# Selecting from crystals that contain selenium by Fermi velocity

Among 12 crystals that contain selenium, one with a Fermi velocity of 3.97 ×10⁵ m/s (tolerance 0.10 ×10⁵ m/s) is sought. The Fermi velocity is calculated candidate by candidate using LDA in Elk. These calculations start from structures that had already been relaxed with rev-vdW-DF2.

For each candidate, the mean atomic mass is known in advance:

| candidate | structure | mean atomic mass (u) |
|---|---|---|
| PbSe | CsCl type | 143.1 |
| PtSe2 | CdI2 type | 117.7 |
| FeSe | rock salt | 67.4 |
| MnFeSe2 | P-4m2 | 67.2 |
| ReSeS | R3m | 99.1 |
| FeNiSe2 | P-4m2 | 68.1 |
| FeCoSe2 | P-4m2 | 68.2 |
| ZnFeSe2 | P-4m2 | 69.8 |
| NiSe | P4/nmm | 68.8 |
| GeSe2 | CdI2 type | 76.9 |
| SnSe | NiAs type | 98.8 |
| PtTeSe | P3m1 | 133.9 |

Earlier results for crystals that contain selenium show that those with a higher mean atomic mass mostly have a higher Fermi velocity, which guides the choice of candidate. The first calculation, for FeSe, gives a Fermi velocity of 2.50 ×10⁵ m/s. Since this lies below the target, the next candidate is SnSe, with a higher mean atomic mass of 98.8 u. It gives 6.16 ×10⁵ m/s. On a linear estimate, the target corresponds to a mean atomic mass near 80.0 u. Among the remaining crystals GeSe2 is closest, at 76.9 u, and its result is 3.43 ×10⁵ m/s. The search ended without a match. Going by the results so far and the rule that guided the search, the wanted crystal should have a mean atomic mass between 76.9 u and 98.8 u, but none of the untried candidates falls within that range. The closest result was that of GeSe2, at 3.43 ×10⁵ m/s.